## Finding the strain along [100] under uniaxial stress at which Si5Ge6Sn (Pm) reaches a target mean nearest-neighbour distance

Calculations with r2SCAN in VASP 6.6.1 are used to determine the strain along [100] under uniaxial stress at which the mean nearest-neighbour distance of Si5Ge6Sn (Pm) equals 2.4129 Å, within a tolerance of 0.0006 Å. Only the settings -1.6, -0.8, 0, +0.8 and +1.6 % can be used in the calculations.

We begin at 0 % and obtain 2.4103 Å. Because the current value is too low and stretching a crystal usually moves its atoms apart, the setting is moved accordingly. The run at +1.6 % gives 2.4157 Å. A linear estimate from the last two runs places the target near +0.77 %. We therefore run at +0.8 %, the closest setting available, and obtain 2.4133 Å. Since this is within the tolerance, the search is complete.